## Selecting a crystal with a set Debye temperature from crystals that contain tantalum

Goal: a Debye temperature of 307.64 K, within 10.00 K, among 11 crystals that contain tantalum. One candidate per run, calculated with PET-OMAD-S in UPET. Each candidate's mean nearest-neighbour distance, as obtained in earlier calculations, is given here.

| candidate | mean nearest-neighbour distance (Å) |
|---|---|
| TaMo (CsCl type) | 2.77 |
| YTaO4 (P2/c) | 1.97 |
| Ta4C3N (Pm-3m) | 2.21 |
| TaW7 (Pm-3) | 2.60 |
| TaWCN (P31m) | 2.19 |
| Ti2TaSi6 (C222) | 2.54 |
| TiTa2WSi4Ge4 (C222) | 2.57 |
| TaNb3P4 (Pmm2) | 2.52 |
| TaVWN3 (Amm2) | 2.14 |
| Ta2SiGe (Immm) | 2.58 |
| Ta2AlGe (Immm) | 2.67 |

Within crystals that contain tantalum, candidates with a larger mean nearest-neighbour distance have mostly shown a lower Debye temperature in earlier results, which directs the selection.

YTaO4 comes first and gives 441.41 K.

Next, with a larger mean nearest-neighbour distance: Ta4C3N (2.21 Å), giving 480.50 K.

The result for Ta4C3N moved away from the target, against the rule of thumb, so mean nearest-neighbour distance is not all that counts. The search continues. Next, with a larger mean nearest-neighbour distance: Ta2SiGe (2.58 Å), giving 303.65 K.

This is the crystal being looked for. The search ends after three runs.